Tuning the mean nearest-neighbour distance of Ru (hcp) by shear strain between [0001] and [11-20]

Sought: the shear strain between [0001] and [11-20] at which Ru (hcp) has a mean nearest-neighbour distance of 2.6544 Å, within 0.0020 Å. Calculated with SevenNet-l3i5 in SevenNet 0.13.0. Runs are possible only at the following settings: 0, +1.5, +3 and +4.5 %.

The first run, at 0 %, gives 2.6701 Å. The result of the first run, made at an end of the range, is too high. Only settings on one side are left, and +3 % comes next, giving 2.6379 Å. The last two runs, joined by a straight line, put the target at about +1.5 %. The run at +1.5 %, nearest available, gives 2.6537 Å. That is close enough to the target, so the search stops here.

The runs, in the order in which they were carried out, are as follows.

| strain (%) | mean nearest-neighbour distance (Å) |
|---|---|
| 0 | 2.6701 |
| 3 | 2.6379 |
| 1.5 | 2.6537 |